# Biaxial strain in the (100) plane required for a target volume per atom of AuRuGe2 (Pmn2_1)

The biaxial strain in the (100) plane is sought at which AuRuGe2 (Pmn2_1) has a volume per atom of 16.06 Å³ within 0.02 Å³. Each run is a PBEsol calculation in GPAW 26.7.0. The accessible settings are limited to -2, -1, 0, +1 and +2 %.

The first run, at 0 %, gives 16.18 Å³. With the value too high and given that stretching a crystal usually gives it more volume, the next run uses -2 %. It gives 15.92 Å³. A linear estimate from the last two runs puts the target near -0.9 %. The closest setting available is -1 %, which gives 16.05 Å³. The result is within the tolerance, so the search stops here, after three runs.

The runs are given below in the sequence in which they were performed.

| strain (%) | volume per atom (Å³) |
|---|---|
| 0 | 16.18 |
| -2 | 15.92 |
| -1 | 16.05 |